There are 13 crystals that contain tin. We need one with a maximum zone-centre phonon frequency without LO shift of 710.6 cm⁻¹ within 20.0 cm⁻¹. Each candidate is run separately with SevenNet-l3i5 in SevenNet. The mean atomic mass of each candidate is already known:

```
candidate	structure	mean atomic mass (u)
Hf2SiSnO8	Immm	53
SnPb4SeS4	R3m	115
Ag2PdSn	Pm	110
Ge7Sn	P3m1	78
BaLaSn2O6	R32	61
Cr3Fe3Sn2	Amm2	70
Sn3N4	P6_3/m	59
SnS2O6	Pa-3	31
Ni2AgSn2	P3m1	93
Sn2CO	R-3m	66
NbSi4Ge6Sn	C222	63
SnO2	rutile	50
TaRuSn2O6	Fm-3m	62
```

Guide for the choice: among crystals that contain tin, a higher mean atomic mass has mostly come with a lower maximum zone-centre phonon frequency without LO shift in earlier results.

1. First candidate: Ni2AgSn2. Its maximum zone-centre phonon frequency without LO shift is 216.6 cm⁻¹.
2. Below target. Next candidate: SnO2, whose mean atomic mass is lower at 50 u. Result: 723.8 cm⁻¹.

The target was 710.6 cm⁻¹. This crystal meets it, so the search stops.